# Finding the thickness of a film with (001) faces at which HfO2 (rutile) reaches a given band gap

Calculations with PBE in SIESTA are used to find a thickness of a film with (001) faces for HfO2 (rutile). At that setting, the band gap should equal 3.268 eV within 0.040 eV. Only the settings 4.9, 8.1, 11.3 and 14.6 Å can be computed. Values between them are not available.

The first setting is 11.3 Å. It gives 3.523 eV. The value is too high, but one run gives no direction. A further run at 4.9 Å is needed. It yields 2.733 eV. The target lies between the results at 4.9 Å and 11.3 Å. The next run is therefore at 8.1 Å, between the two. It gives 3.267 eV. This is within the tolerance. No further run is needed.